### Which of the films with (100) faces reaches a target electron affinity

The aim is to find, among 10 films with (100) faces, a crystal with an electron affinity of 4.2 eV within 0.1 eV. Candidates are calculated one after another with PBEsol in GPAW 26.7.0.

The table lists the band gap of each candidate, taken from earlier calculations.

<table>
<tr><th>candidate</th><th>crystal structure</th><th>film</th><th>band gap (eV)</th></tr>
<tr><td>AlCuO2(100)</td><td>Pna2_1</td><td>5.2 Å</td><td>0.92</td></tr>
<tr><td>Si2Ge3Sn(100)</td><td>Pmn2_1</td><td>4.0 Å, H-capped</td><td>1.93</td></tr>
<tr><td>Al4BSb5(100)</td><td>Imm2</td><td>8.4 Å</td><td>0.46</td></tr>
<tr><td>SnO2(100)</td><td>rutile</td><td>4.8 Å</td><td>1.88</td></tr>
<tr><td>Al2InAs3(100)</td><td>I-4m2</td><td>8.2 Å</td><td>0.97</td></tr>
<tr><td>ZnSiN2(100)</td><td>Pna2_1</td><td>7.9 Å</td><td>2.10</td></tr>
<tr><td>K2MgCl4(100)</td><td>I4/mmm</td><td>7.4 Å</td><td>4.24</td></tr>
<tr><td>Cs3H3Br2F4(100)</td><td>–</td><td>9 Å, Br at the surface</td><td>4.02</td></tr>
<tr><td>Ca4P2O(100)</td><td>I4/mmm</td><td>4.5 Å</td><td>1.11</td></tr>
<tr><td>AlGaS3(100)</td><td>C2/m</td><td>7.6 Å</td><td>0.72</td></tr>
</table>

The choice here is guided by earlier results for films with (100) faces: a larger band gap mostly comes with a smaller electron affinity.

We start with Ca4P2O(100), which gives 2.0 eV. The value falls short of the target, so the next choice is Al4BSb5(100), whose band gap is smaller at 0.46 eV. Its result is 4.4 eV. A linear estimate based on the last two results points to a band gap of about 0.51 eV, and AlGaS3(100), the nearest remaining candidate at 0.72 eV, yields 5.5 eV. For AlGaS3(100), the result moved away from the target. This shows that the band gap is not the whole story. The search goes on from here. To bring the value down, the search moves to a larger band gap. With 0.97 eV, Al2InAs3(100) is chosen, and it gives 4.2 eV. With this result, the search has found its crystal after four runs.